Wanted is the biaxial strain in the (001) plane at which the volume per atom of TiNi3Si3Ge (Pm) comes to 13.840 Å³, give or take 0.020 Å³. The answer comes from calculations with PBE in VASP 6.6.1. Results can be obtained at 0, +1.5, +3 and +4.5 % only.

A first calculation at 0 % yields 13.564 Å³.

So far the value is too low. It is known that stretching a crystal usually gives it more volume. This points to +3 % as the next setting. The result is 13.849 Å³.

This matches the target of 13.840 Å³ within the tolerance. The search stops here.